Volume per atom of HfTiPb2O6 (Amm2) as a function of pressure

At which pressure does the volume per atom of HfTiPb2O6 (Amm2) reach 12.96 Å³, within 0.03 Å³? MACE-MPA-0+D3(BJ) calculations in MACE 0.3.16 are used to find out. Runs are available only at 0, 1.5, 3 and 6 GPa.

A first calculation at 0 GPa yields 13.56 Å³. The result so far is too high. Since pressure lowers the volume per atom, the next run uses 3 GPa, which gives 13.24 Å³. A straight line through the last two runs reaches the target at about 5.6 GPa. The nearest available setting, 6 GPa, gives 12.98 Å³. This meets the target of 12.96 Å³ within the allowed deviation. No further runs are needed.